**Tuning the band gap of CdAs2 (I4_122) through the biaxial strain in the (001) plane**

Our task concerns CdAs2 (I4_122). We look for the biaxial strain in the (001) plane at which its band gap is 0.324 eV, within 0.020 eV. The calculations use r2SCAN+rVV10 and run in VASP 6.6.1. The crystal structures were relaxed before these calculations. This was done with another method, PBEsol. Keep in mind that only a few settings are available. They are -2.4, -1.6, -0.8 and 0 %.

At 0 %, the first calculation yields 0.648 eV.

The first run sat at one end of the range of settings, and its result came out too high. That leaves settings on one side only. The next run, at −1.6 %, gives 0.448 eV.

Draw a straight line through the last two runs. It reaches the target at about −2.59 %. The nearest available setting is −2.4 %, which gives 0.324 eV.

This value lies within the tolerance. The search ends after three runs.